For Tl (Pm-3m), we look for the volume per atom at which the pressure equals −0.9 GPa within 0.3 GPa. Each run uses PBEsol in VASP. The setting must come from the list 28.467, 29.705, 30.005, 31.059, 32.18, 33.418, 34.373 and 34.656 Å³, as these are the only values at which a run is possible.

The search opens with a run at 34.373 Å³. It yields −2.4 GPa. So far the value is too low. Given that a smaller volume means a higher pressure, the search turns to 32.18 Å³, where the calculation yields −1.0 GPa. This lies within the tolerance, and the search ends after two runs.